### The hunt for a set maximum zone-centre phonon frequency without LO shift among crystals of four elements

Calculations with PET-OMAD-S in UPET 0.3.1 are made one candidate at a time, to find which of 13 crystals of four elements has a maximum zone-centre phonon frequency without LO shift of 198.7 cm⁻¹, within 20.0 cm⁻¹. For every candidate, the bulk modulus is known from previous calculations:

| candidate | structure | bulk modulus (GPa) |
|---|---|---|
| YSc3AlN5 | Cm | 189.5 |
| Zr2HfTi3N6 | C2/m | 262.5 |
| Ge4SnPb4C | R3m | 46.5 |
| Cs2HgSnTe4 | I-42m | 15.5 |
| TaMoSi2Ge2 | Cm | 171.5 |
| CsGeI2Cl | Pmmm | 20.8 |
| Al2In6AsP7 | P3m1 | 65.9 |
| LiPtClO6 | P312 | 80.7 |
| SrZnCuGe2 | I-4m2 | 68.7 |
| InB2Bi2As | Cm | 68.4 |
| Nb2Ru3MoSi3 | Amm2 | 236.8 |
| In6AsPN4 | P3m1 | 92.6 |
| Ta2W2Si5Ge3 | Pm | 185.0 |

A useful pattern holds for crystals of four elements in earlier results: a higher bulk modulus mostly comes with a higher maximum zone-centre phonon frequency without LO shift. Starting with YSc3AlN5, the calculation gives 658.0 cm⁻¹. Since the value is above the target, Cs2HgSnTe4 follows, its bulk modulus of 15.5 GPa being lower. It returns 185.1 cm⁻¹. That matches the target of 198.7 cm⁻¹, so this crystal is the one sought.